**Finding the pressure at which BaHgF4 (R-3m) reaches the wanted lattice parameter a**

For BaHgF4 (R-3m), the aim is to find the pressure at which the lattice parameter a becomes 4.118 Å, within 0.007 Å. This was done with PET-OMat-S, using UPET 0.3.1. Keep in mind that we can run it at 0, 2, 4 and 8 GPa, and at no other setting.

The first run, at 0 GPa, gave 4.264 Å. The value so far is too high. Since pressure usually shortens the lattice parameters, the next setting belongs on the side that corrects this, so I tried 4 GPa, which gives 4.180 Å. Going by a straight line through the last two points, the target should be reached near 7.0 GPa. The nearest available setting, 8 GPa, gave 4.116 Å. This result is close enough to 4.118 Å, so no further runs are needed. The search took three runs in total.